Which of the crystals of space group Cmm2 has the wanted effective electron mass?

Here the question is which of 8 crystals of space group Cmm2 reaches an effective electron mass of 0.04 mₑ, give or take 0.01 mₑ. The effective electron mass is computed for one candidate at a time, with PBE in GPAW 26.7.0.

The band gap of each candidate is known from earlier calculations and is listed in the table below.

```
candidate     band gap (eV)
TaAg3Te2S2              1.4
ZrHfGe2O8               2.3
Hf2GeSnO8               2.3
Al2Ga2SbAs3             0.4
Hf2SiSnO8               2.8
MgCd3Se2S2              1.2
Zn3CdSe2S2              1.2
MgZn2CdSe2S2            1.4
```

The choice is guided by earlier results for crystals of space group Cmm2, in which a larger band gap mostly goes with a larger effective electron mass.

TaAg3Te2S2 is the first candidate. Its result is 1.02 mₑ. The result is too high. Going to a smaller band gap leads us to Al2Ga2SbAs3 (band gap 0.4 eV), with a result of 0.04 mₑ. This crystal therefore meets the target of 0.04 mₑ, and the search is complete.